The task is to pick, from 13 crystals of space group C2/c, one with a band gap of 3.80 eV, allowing 0.20 eV either way. The band gap of each candidate is calculated with PBE in Quantum ESPRESSO 7.5, one at a time. Keep in mind that a different method, PBEsol, was used to relax the crystal structures before these calculations were done.

We do not need to calculate the mean atomic mass, because it is already known for all candidates, and the table lists it.

| candidate | mean atomic mass (u) |
|---|---|
| MgZnSi2O6 | 24.2 |
| NaNiSe2 | 59.9 |
| Sr2ScBiO6 | 52.5 |
| MgSiO3 | 20.1 |
| MgTiO3 | 24.0 |
| PdSb2 | 116.6 |
| Sb2Te3 | 125.3 |
| Hg2P3Cl | 88.3 |
| SbO2 | 51.3 |
| SiO2 | 20.0 |
| AlAuO3 | 54.4 |
| Cs3Bi2 | 163.3 |
| Ca2VN3 | 28.9 |

For crystals of space group C2/c, earlier results show that the mean atomic mass and the band gap mostly move in opposite directions, so that a higher mean atomic mass goes with a smaller band gap. We used this trend to pick the next candidate.

We start with AlAuO3. Its band gap is 1.36 eV.

This is too low, so we next take a crystal with a lower mean atomic mass: MgSiO3, whose mean atomic mass is 20.1 u. It gives 4.74 eV.

Drawing a straight line through the last two results, we expect the target near a mean atomic mass of 29.6 u. The closest remaining candidate is Ca2VN3 (28.9 u), which yields 1.74 eV.

A straight line through the last two results puts the target at a mean atomic mass of about 22.9 u. Of the candidates left, MgTiO3 comes nearest, with 24.0 u, and it gives 3.56 eV.

After four runs, the search ends without a match. The results so far and the rule that guided the search indicate that the crystal we want should have a mean atomic mass between 20.1 u and 24.0 u. None of the candidates left untried falls in that range, however. The closest result came from MgTiO3, at 3.56 eV.